**Progress report: biaxial strain in the (001) plane and the mean nearest-neighbour distance of CuAgHgI4 (P222)**

For CuAgHgI4 (P222), I want to know at which biaxial strain in the (001) plane the mean nearest-neighbour distance equals 2.738 Å to within 0.001 Å. I run tblite 0.8.0 with GFN1-xTB at a series of settings to find out. My runs are restricted to -2, -1, 0, +1 and +2 %.

My first calculation was at 0 %. The result is 2.730 Å. The value so far was too low. Since stretching a crystal usually moves its atoms apart, I moved to +1 %, on the side this points to, and obtained 2.734 Å. On a linear estimate through the last two runs, the target lies at about +2.0 %. I used +2 %, the nearest available, and obtained 2.738 Å. With that, the target of 2.738 Å is met within the tolerance, after three runs in total.